We search 15 crystals that contain selenium for a band gap of 1.105 eV, within 0.040 eV, calculating one candidate at a time with LDA in SIESTA.

The next table collects the mean nearest-neighbour distance for each candidate, as found in earlier calculations.

```json
[
  {"candidate": "Al3GaIn4Se5S3", "structure": "Pm", "mean nearest-neighbour distance (Å)": 2.4490},
  {"candidate": "Sn2SeS3", "structure": "Pmc2_1", "mean nearest-neighbour distance (Å)": 2.6057},
  {"candidate": "ScSbTe2Se", "structure": "C2/m", "mean nearest-neighbour distance (Å)": 2.8269},
  {"candidate": "Zn5Te2SeS2", "structure": "R3m", "mean nearest-neighbour distance (Å)": 2.3945},
  {"candidate": "ZrHfSe4", "structure": "P-3m1", "mean nearest-neighbour distance (Å)": 2.6585},
  {"candidate": "ZnCdSe2O6", "structure": "P2_1/c", "mean nearest-neighbour distance (Å)": 1.8623},
  {"candidate": "Al3Se2S", "structure": "Cm", "mean nearest-neighbour distance (Å)": 2.3739},
  {"candidate": "Mo2Se3S", "structure": "C2/m", "mean nearest-neighbour distance (Å)": 2.4569},
  {"candidate": "ZrSeS", "structure": "P3m1", "mean nearest-neighbour distance (Å)": 2.5790},
  {"candidate": "SnSeS", "structure": "P-3m1", "mean nearest-neighbour distance (Å)": 2.7181},
  {"candidate": "ReSeS", "structure": "P-3m1", "mean nearest-neighbour distance (Å)": 2.4232},
  {"candidate": "ZrHfSe4", "structure": "P-4m2", "mean nearest-neighbour distance (Å)": 2.6453},
  {"candidate": "HfSnSe2S2", "structure": "Pm", "mean nearest-neighbour distance (Å)": 2.5679},
  {"candidate": "Zn2Cd2TeSe3", "structure": "R3m", "mean nearest-neighbour distance (Å)": 2.5109},
  {"candidate": "InCuSe2", "structure": "P-4m2", "mean nearest-neighbour distance (Å)": 2.4491}
]
```

Earlier results on crystals that contain selenium point to a trend: where the mean nearest-neighbour distance is larger, the band gap is mostly smaller. This trend guides the choice.

1. We start with SnSeS, whose band gap comes out at 0.000 eV.
2. We need a higher value, so we choose ReSeS, with a smaller mean nearest-neighbour distance of 2.4232 Å. Its result is 0.000 eV.
3. Too low. A smaller mean nearest-neighbour distance should help, so we try Al3Se2S (2.3739 Å) and get 1.082 eV.

With this crystal the search is complete after three runs, since it is the one we are looking for.